**Volume per atom of Ta3VO10 (Pm) as a function of biaxial strain in the (100) plane**

We search for the biaxial strain in the (100) plane that brings the volume per atom of Ta3VO10 (Pm) to 13.212 Å³ ± 0.030 Å³, using PBEsol in the unnamed plane-wave code. Only -1.5, -0.75, 0, +0.75 and +1.5 % can be used as settings for the runs.

We start at 0 % and obtain 13.321 Å³. The current value is too high. It is known that stretching a crystal usually gives it more volume. Accordingly, −1.5 % comes next and yields 13.068 Å³. A straight line through the last two results puts the target near −0.65 %. We run the nearest available setting, −0.75 %, and get 13.192 Å³. The tolerance is met, and the search concludes.